To find which of 11 crystals of space group Imma has a minimum direct gap of 1.04 eV within 0.10 eV, calculations with PBE in VASP were carried out candidate by candidate. The candidates are listed below together with their mean nearest-neighbour distance, as determined in earlier calculations.

| candidate | mean nearest-neighbour distance (Å) |
|---|---|
| Ca3SiO | 2.513 |
| SrZrO3 | 2.193 |
| Mg2SnO4 | 2.039 |
| CaTiO3 | 2.043 |
| Sc2AlInN4 | 2.183 |
| MgAlGaO4 | 1.957 |
| SrTiO3 | 2.106 |
| SiGe4 | 2.464 |
| InGaZnO4 | 2.051 |
| SrHfO3 | 2.177 |
| LaGaO3 | 2.082 |

The selection was guided by earlier results for crystals of space group Imma, in which a larger mean nearest-neighbour distance is mostly accompanied by a smaller minimum direct gap.

For LaGaO3, the first candidate, the calculation gave 3.33 eV.

A crystal with a larger mean nearest-neighbour distance was needed after this high value, and SiGe4, at 2.464 Å, was calculated, giving 0.18 eV.

Too low a result led to the choice of a crystal with a smaller mean nearest-neighbour distance, namely Sc2AlInN4 (2.183 Å), which yielded 1.05 eV.

This crystal is thus the one that was looked for, and no further candidates were calculated.